Crystals of space group I4mm: selection by Debye temperature

Objective: a Debye temperature of 405.09 K ± 20.00 K among 13 crystals of space group I4mm. Method: PBEsol in VASP 6.6.1, one candidate per run.

Starting point: mean nearest-neighbour distance per candidate, from earlier calculations.

\begin{tabular}{lr}
\hline
candidate & mean nearest-neighbour distance (Å) \\
\hline
Hf2NbCN2 & 2.22 \\
CoNiCu & 2.43 \\
TiAlCo & 2.48 \\
K3NaMg4Sb4 & 3.11 \\
SrMg2InSn & 3.00 \\
HfTiAg & 2.85 \\
CoNiPd & 2.47 \\
Ti2NbCN2 & 2.10 \\
LuVHg & 2.95 \\
CoNiPt & 2.49 \\
Zr2NbCN2 & 2.23 \\
Sr4H4Br3Cl & 2.69 \\
Ba2Ca2BiSbS & 2.99 \\
\hline
\end{tabular}

Guiding rule, from earlier results for crystals of space group I4mm: the mean nearest-neighbour distance and the Debye temperature mostly move in opposite directions, so a larger mean nearest-neighbour distance points to a lower Debye temperature.

The search begins with LuVHg, for which the result is 207.88 K. The result is too low. Sr4H4Br3Cl, with a smaller mean nearest-neighbour distance (2.69 Å), follows and gives 279.70 K. A straight line through the two latest points meets the target near a mean nearest-neighbour distance of 2.24 Å, so Zr2NbCN2 (2.23 Å) is chosen. Result: 696.35 K. By a linear estimate the target corresponds to a mean nearest-neighbour distance of about 2.55 Å. The nearest remaining candidate, CoNiPt (2.49 Å), gives 410.08 K. The value agrees with 405.09 K within tolerance, which identifies this crystal as the one being searched for.